# Which of the crystals that contain tungsten has the required formation energy

Target: a formation energy of −2.336 eV/atom, within 0.090 eV/atom. Candidates: 12 crystals that contain tungsten. Method: LDA in SIESTA 5.4.2, one crystal per run.

The table below gives the known mean atomic mass of each candidate.

```
candidate  structure  mean atomic mass (u)
Ru3W3P2           Pm                   115
WO2         P4_2/mnm                    72
Ta3WO8          P2/m                    71
WMo           P4/nmm                   140
WMoTe4          Pmma                   132
WMoSe4        Pmn2_1                    99
NiW             Pmm2                   121
Hf2NbW2N5         Cm                    89
TaW2CN2         Amm2                    98
TiWCN            R3m                    64
WMoSi4          Cmmm                    65
WSeS             R3m                    98
```

For crystals that contain tungsten, previous results indicate that the formation energy mostly rises with the mean atomic mass: a higher mean atomic mass tends to mean a higher formation energy. The choice of candidate follows this trend.

1. Run 1: Ta3WO8, giving −2.856 eV/atom.
2. To bring the value up toward the target, we try a higher mean atomic mass. Hf2NbW2N5, at 89 u, gives −1.540 eV/atom.
3. The last two results, joined by a straight line, indicate a mean atomic mass of about 78 u. The next candidate is therefore WO2, whose mean atomic mass of 72 u is closest, and the calculation gives −2.342 eV/atom.

That meets the requirement, and this crystal is the one the search was after. The search took three runs.